# Tuning the lattice parameter b of Ga3In2As5 (C2) by share of As replaced by N

At which share of As replaced by N does the lattice parameter b of Ga3In2As5 (C2) reach 5.438 Å, within 0.060 Å? We answer this with calculations using r2SCAN in the unnamed plane-wave code. Runs can be done at 0, 40, 60, 80 and 100 %, and at no other setting.

Starting at 100 %, the calculation gives 4.705 Å. The result of the first run, made at the edge of the range of settings, was below the target. This leaves settings on one side only. Of these, 80 % is run next, with the result 4.971 Å.

A linear estimate from the last two runs puts the target near 45 %. We use the closest available setting, 40 %. It gives 5.446 Å. This lies within the tolerance around the target, and the search is complete after three runs.

All runs from this section are collected in the following table, in the order they were carried out.

```
share replaced (%)  b (Å)
100                 4.705
80                  4.971
40                  5.446
```